## Searching crystals that contain tungsten for a given band gap

Calculations with HSE06, run in the unnamed code, are made one candidate at a time to find which of 13 crystals that contain tungsten reaches a band gap of 3.16 eV, within 0.20 eV. All geometries had been relaxed with PBE prior to the calculations reported here.

The candidates and their known values of the mean atomic mass are given below.

```
candidate        mean atomic mass (u)
VWS4 (Cmmm)                        61
TiWO5 (Pmn2_1)                     45
VWN2 (P4/mmm)                      66
ZrFe2WO8 (Amm2)                    43
PtWSe2S2 (Imm2)                   100
WSiO5 (I4mm)                       42
MgWO4 (P2/c)                       45
WMoO6 (Cmmm)                       47
WO2 (rutile)                       72
HfNb2WO8 (C2/m)                    56
Nb2WMoO8 (C2/m)                    49
WTeO6 (P4mm)                       51
ZrGa2WO8 (Amm2)                    45
```

For crystals that contain tungsten, earlier results suggest that the mean atomic mass and the band gap tend to move in opposite directions. Candidates with a higher mean atomic mass are therefore expected to have a smaller band gap.

Calculating VWN2 first gives a band gap of 0.00 eV. To bring the value up, the search moves to a lower mean atomic mass. With 42 u, WSiO5 is chosen, and it gives 3.09 eV. With this result, the search has found its crystal after two runs.